The question is at which pressure the Fermi velocity of Pt (fcc) reaches 4.59 ×10⁵ m/s, within 0.02 ×10⁵ m/s. I answered it with r2SCAN calculations in VASP. The settings available to me are 0, 5, 10 and 15 GPa, and nothing in between.

Starting at 10 GPa, I got 4.48 ×10⁵ m/s. This is too low. I needed a second point to see the direction. At 5 GPa I get 4.38 ×10⁵ m/s. The linear estimate from the last two runs is about 15.5 GPa. I used 15 GPa, the closest setting, and got 4.58 ×10⁵ m/s. This one is within the tolerance. The search is finished.